This brief seeks the pressure that brings the maximum zone-centre phonon frequency without LO shift of PbSe (rock salt) to 79.04 cm⁻¹ within 2.00 cm⁻¹, using PBE in Quantum ESPRESSO 7.5. The available settings are limited to 0, 2, 4 and 6 GPa.

First run: 30.99 cm⁻¹ at 0 GPa. The first run used a setting at one end of the available range, and its value was too low. Only settings on one side therefore remain, and the next is 2 GPa, which gives 52.48 cm⁻¹. A linear estimate from the last two runs puts the target near 4.5 GPa. The closest setting available, 4 GPa, gives 66.00 cm⁻¹. A straight line through the last two runs reaches the target at about 5.9 GPa. The nearest available setting is 6 GPa, which gives 79.12 cm⁻¹. That meets the target of 79.04 cm⁻¹ within the tolerance, and the search stops after four runs.